Task: find, among 12 crystals that contain oxygen, a crystal whose refractive index is 2.23 (tolerance 0.04). Method: LDA, program: VASP, one candidate per run. The crystal structures had been relaxed with r2SCAN beforehand. Previous calculations provide the minimum direct gap of all candidates. They are collected in the following table.

```
candidate          minimum direct gap (eV)
SnO2 (Pbcn)                           1.35
YCuO2 (R-3m)                          2.70
MgHfO3 (R-3)                          4.93
SiO2 (I-42d)                          5.71
Ba2TaAsO6 (Fm-3m)                     2.28
SrO2 (Cmcm)                           2.70
LiTaO3 (R3c)                          3.78
ZnCO3 (R-3c)                          4.58
Sr2HfGeO6 (Fm-3m)                     4.52
SiO2 (C222_1)                         5.50
SrTi2PbO6 (Pmm2)                      2.16
Ba2TaAlO6 (Fm-3m)                     3.56
```

Within crystals that contain oxygen, earlier results show that candidates with a larger minimum direct gap mostly have a lower refractive index. The next candidate is chosen accordingly. First candidate: SiO2 (I-42d), with 1.50. The last result is too low, so the next candidate has a smaller minimum direct gap: YCuO2, with 2.70 eV. It gives 2.22. This is the crystal that was looked for. The search took two runs.